The goal is a maximum zone-centre phonon frequency without LO shift of 682 cm⁻¹, within 20 cm⁻¹. The candidates are 11 crystals of four elements. We calculate them one after the other with PBEsol, using Quantum ESPRESSO. We already know the mean nearest-neighbour distance of every candidate from earlier calculations:

| candidate | structure | mean nearest-neighbour distance (Å) |
|---|---|---|
| GaIn3As3N | Pmm2 | 2.4128 |
| Na2CaOF2 | P4/mmm | 2.2780 |
| GePbTeSe | R3m | 2.9130 |
| MgCdTeS | P3m1 | 2.5482 |
| YAl2InN4 | C2/m | 2.1203 |
| LiTaCu2S4 | P-42m | 2.3296 |
| Mg2Zn2SeS3 | P3m1 | 2.3735 |
| LaMg2Te3F | P-6m2 | 2.7968 |
| NaLaSO | P4/nmm | 2.5455 |
| NaLaTi2O6 | I-42m | 2.0550 |
| AlGaInN3 | Cm | 1.9511 |

This rule holds for crystals of four elements in earlier results: if the mean nearest-neighbour distance is larger, the maximum zone-centre phonon frequency without LO shift is mostly lower. It guides the search.

1. For Mg2Zn2SeS3, the first candidate, the maximum zone-centre phonon frequency without LO shift is 383 cm⁻¹.
2. This is too low. So we pick a crystal with a smaller mean nearest-neighbour distance: AlGaInN3, with 1.9511 Å. It gives 692 cm⁻¹.

This matches the target of 682 cm⁻¹. The search ends here.